This search goes through 10 films with (001) faces looking for an electron affinity of 5.9 eV, within 0.2 eV. We run PBE in GPAW on one candidate at a time. From previous calculations we know the band gap for every candidate. Here they are:

```
candidate     crystal structure                     film  band gap (eV)
Cs2KI3(001)                   –  11 Å, Cs at the surface          3.834
ZrTiO4(001)                   –    8 Å, O at the surface          2.473
SrI2(001)                  Pnma                    8.5 Å          2.301
SiGeN2O(001)               P2_1                    9.7 Å          2.447
GeO2(001)                  C2/m                   12.8 Å          1.503
TlI(001)              rock salt                   14.2 Å          2.557
Ba2HfO4(001)             I4/mmm                   20.4 Å          2.751
NbNO(001)                P2_1/c                   10.3 Å          1.652
SiGe(001)                  C2/m         10.2 Å, H-capped          1.157
Na4SnS4(001)            P-42_1c                   14.0 Å          2.023
```

We lean on earlier results for films with (001) faces, in which a larger band gap mostly goes together with a smaller electron affinity.

The first candidate is SiGeN2O(001), and it gives 4.0 eV. To bring the value up to the target, we chose a crystal with a smaller band gap, namely GeO2(001) at 1.503 eV. The result is 5.9 eV. This is the one we were looking for, found after two runs.